### Which strain along [001] under uniaxial stress gives Nb3Si (Pm-3n) the density of states near the Fermi level we want

What strain along [001] under uniaxial stress puts the density of states near the Fermi level of Nb3Si (Pm-3n) at 1.368 states/eV per atom? Within 0.007 states/eV per atom is good enough. We try settings one by one with LDA in PySCF. The structures weren't relaxed with the same method. That was done beforehand with r2SCAN. The choices are 0, +0.8, +1.6 and +2.4 %. Those are the only settings we can run.

The first run is at +0.8 %, and it gives 1.350 states/eV per atom. That's too low. One run doesn't tell us which way to go. So we try +2.4 % next. It gives 1.221 states/eV per atom. Wrong direction. We turn around and try 0 %. Result: 1.369 states/eV per atom. That is inside the tolerance. We end the search after three runs. Interpolating between runs, exactly 1.368 states/eV per atom would come at roughly +0.042 %.